Take SnSeS (single layer). We change its biaxial strain in its plane until the mean nearest-neighbour distance is 2.61 Å, within 0.01 Å. The calculations are PBEsol, done in VASP 6.6.1. There are runs at -1.2, 0, +1.2 and +2.4 %. Those are the only settings we can use.

The search begins at 0 %, which gives 2.63 Å.

The value came out too high. What we know is that stretching a crystal usually moves its atoms apart. So −1.2 % is the sensible next step. It gives 2.61 Å.

That result falls inside the tolerance. The search ends here, with two runs in total.